Lattice parameter b of Pb4SeS3 (Pmmm) as a function of share of S replaced by Te

We determine, with PBEsol in VASP, the share of S replaced by Te at which Pb4SeS3 (Pmmm) attains a lattice parameter b of 6.240 Å to within 0.020 Å. The accessible settings are restricted to 0, 33.3, 66.7 and 100 %.

Starting at 100 % gives 6.372 Å. The opening run at an extreme setting came out too high, which leaves settings on one side only. At 33.3 %, the value is 6.118 Å. A straight line through the last two runs reaches the target at about 65 %. The nearest available setting, 66.7 %, gives 6.250 Å. This is within tolerance, and the search ends.